### Selection of crystals of two elements by minimum direct gap

The search seeks, among 12 crystals of two elements, one with a minimum direct gap of 1.2 eV to within 0.2 eV, calculating each candidate in turn with N12 in VASP 6.6.1.

For each candidate, the volume per atom from earlier calculations is as follows.

```
candidate           volume per atom (Å³)
GaN (rock salt)                     9.22
PbTe (rock salt)                   34.14
AlN (wurtzite)                     10.09
AlN (NiAs type)                     8.19
ZrO2 (I4_1/amd)                    14.03
Li2O (rutile)                       9.29
Ga3Fe (P4_2/mnm)                   15.27
Na2O (rutile)                      16.35
ZnTe (wurtzite)                    28.24
FeSi (P2_13)                       10.88
CdSe (zinc blende)                 28.48
SrO (rock salt)                    16.84
```

Among crystals of two elements, a larger volume per atom has mostly gone with a smaller minimum direct gap in earlier results. The choice of candidates follows this rule.

Li2O is taken first and gives 3.5 eV.

The value is too high. SrO is calculated next, because its volume per atom of 16.84 Å³ is larger. The result is 3.5 eV.

Too high, so the search turns to a larger volume per atom, choosing ZnTe (28.24 Å³), which gives 1.3 eV.

This crystal is therefore the one sought, and the search ends.